# Which biaxial strain in the (0001) plane gives Mg3Zn2CdO6 (P3m1) the wanted mean nearest-neighbour distance

Finding the biaxial strain in the (0001) plane at which the mean nearest-neighbour distance of Mg3Zn2CdO6 (P3m1) is 2.0063 Å, within 0.0008 Å, took several SevenNet-l3i5 calculations in SevenNet, which I describe below. Bear in mind that the calculations can be set up at -2, -1, 0, +1 and +2 % and at no other settings.

I started at -1 % and got 2.0118 Å.
Since the value was too high and stretching a crystal usually moves its atoms apart, the sensible next step was -2 %. It gave 2.0062 Å.
Since this lies within the tolerance, the search was complete after two runs.